**Selecting from crystals that contain tin a crystal of given mean nearest-neighbour distance**

Which of 12 crystals that contain tin attains a mean nearest-neighbour distance of 2.10 Å, within a tolerance of 0.04 Å? Candidates are calculated in turn, at the LDA level in VASP.

For each candidate, the mean atomic mass is available beforehand, as shown below.

```
candidate     structure  mean atomic mass (u)
PbSnS2           P4/mmm                 97.51
BaSnS2           P2_1/c                 80.04
Au3Sn             P-6m2                177.41
SiSnC2             P3m1                 42.70
Mg2SiSnN4           I-4                 31.43
NbSi4Ge6Sn         C222                 63.31
GaInCd3SnO8          Cm                 54.89
GeSn               R-3m                 95.67
Si4SnC5             R3m                 29.11
Ge3Sn            P6_3mc                 84.15
Ru2SnPbO6        P4/mmm                 62.40
Ba3Sr3SnPbO2      P-4m2                103.28
```

Which candidate to try is decided with reference to crystals that contain tin, for which earlier work shows that a higher mean atomic mass is mostly accompanied by a larger mean nearest-neighbour distance.

First in line is Ge3Sn, with a calculated mean nearest-neighbour distance of 2.49 Å. This is too high, so a crystal with a lower mean atomic mass is taken next: SiSnC2, whose mean atomic mass is 42.70 u. It gives 1.96 Å. A linear estimate places the target at a mean atomic mass of about 53.65 u, and the remaining candidate nearest to it is GaInCd3SnO8, whose mean atomic mass is 54.89 u. Its result is 2.04 Å. Joining the last two results by a straight line suggests a mean atomic mass near 64.03 u. Among those left, NbSi4Ge6Sn (63.31 u) is the nearest and gives 2.42 Å. To lower the result, a candidate with a lower mean atomic mass is needed, and Ru2SnPbO6 (62.40 u) is calculated next, giving 2.10 Å. The target of 2.10 Å is reached by Ru2SnPbO6, at 2.10 Å, after five runs in all.